At which biaxial strain in the (11-20) plane does the density of NbMoSiC (R3m) reach 7.05 g/cm³, within 0.01 g/cm³? We answer this with r2SCAN calculations in GPAW 26.7.0. Calculations are available only at -3.6, -2.4, -1.2 and 0 %.

Starting at 0 % gives 6.99 g/cm³. The current value is too low, and stretching a crystal usually lowers its density. The search therefore moves to -2.4 %, with 7.11 g/cm³. A linear estimate from the last two runs points to about -1.2 %. We run the nearest setting, -1.2 %, and obtain 7.05 g/cm³. This is within tolerance, and the search ends.

The complete sequence of runs is given in the following table.

| strain (%) | density (g/cm³) |
|---|---|
| 0 | 6.99 |
| -2.4 | 7.11 |
| -1.2 | 7.05 |